At which biaxial strain in the (110) plane does KInTe2 (I4/mcm) reach a mean nearest-neighbour distance of 3.1075 Å, within 0.0020 Å? We answer this with PBE calculations in VASP. Runs can only be done at 0, +1.5, +3 and +4.5 %.

A first run at 0 % returns 3.0766 Å. So far the result is too low. Given that stretching a crystal usually moves its atoms apart, +3 % is the natural next step, and it gives 3.0991 Å.

Next, a linear estimate: about +4.1 %. The nearest available setting is +4.5 %, and it gives 3.1083 Å. Target reached: +4.5 % gives 3.1083 Å, using three runs in total.